Goal: a minimum direct gap of 0.69 eV for Sn2TeSe (single layer), within 0.02 eV, by adjusting the biaxial strain in its plane. All runs use PBEsol in GPAW 26.7.0. The crystal structures used here had been relaxed beforehand with HSE06. Calculations can be run at -2.4, -1.2, 0, +1.2 and +2.4 %, but not at values in between or beyond these.

I start at 0 %, which gives 0.60 eV. This is too low. To learn which way to move, I run a second point at -1.2 %, which gives 0.52 eV. Drawing a straight line through the last two points, I expect the target at about +1.4 %. The run at +1.2 %, the nearest setting, gives 0.70 eV. With that, the target is met and no further runs are needed.